This search concerns Al2In3Sb5 (Imm2). We want its lattice parameter a to come to 4.5803 Å, within 0.0080 Å, by choosing the share of In replaced by Ga. Each setting is calculated with PBE in VASP 6.6.1. The calculations can be done only at 0, 33.3, 66.7 and 100 %.

A first run at 66.7 % gives 4.4602 Å.

The result is below the target. We do not yet know the direction. A second run at 0 % gives 4.5749 Å.

The tolerance is met. The search took two runs in total.